Search over thickness of a film with (10-10) faces for ZrTa2N3 (P-62m). Target density of states near the Fermi level: 0.37 states/eV per atom within 0.01 states/eV per atom. Each run is a PBE calculation in the unnamed plane-wave code. The available settings are 4.6, 9.2, 13.7 and 18.3 Å. No others can be run.

The search starts at 18.3 Å, which gives 0.35 states/eV per atom. An extreme setting was used for the first run. The value it gave was too low. The search can only move one way from there. 9.2 Å came next. It gave 0.39 states/eV per atom.

9.2 Å and 18.3 Å bracket the target. So 13.7 Å is tried next. Result: 0.37 states/eV per atom. This is within the tolerance. The search ends here.